Target: a longitudinal speed of sound of 10.26 km/s, within 0.10 km/s, among 9 crystals of space group R-3m. Each candidate is calculated in turn with MACE-MPA-0 in MACE 0.3.16. Known in advance for all candidates is the mean atomic mass, given in the following table.

<table>
<tr><th>candidate</th><th>mean atomic mass (u)</th></tr>
<tr><td>Cu7Mo6</td><td>79</td></tr>
<tr><td>Ta2Al3Ni</td><td>84</td></tr>
<tr><td>HfSn3Se8</td><td>97</td></tr>
<tr><td>Ti5C2N3</td><td>31</td></tr>
<tr><td>Ta5Nb</td><td>166</td></tr>
<tr><td>CoNi2IrSi8</td><td>49</td></tr>
<tr><td>Al2NiAg</td><td>55</td></tr>
<tr><td>LaMgPO</td><td>53</td></tr>
<tr><td>Y4AlN5</td><td>45</td></tr>
</table>

Among crystals of space group R-3m, a higher mean atomic mass has mostly gone with a lower longitudinal speed of sound in earlier results. The choice is guided by this.

A first calculation, for Ta5Nb, gives 4.58 km/s. The value lies below the target. A lower mean atomic mass is therefore sought, and CoNi2IrSi8, at 49 u, gives 6.35 km/s. Too low. Next comes Ti5C2N3, whose mean atomic mass is lower (31 u). Result: 10.22 km/s. With this, a crystal matching the target of 10.26 km/s is identified. The search ends here.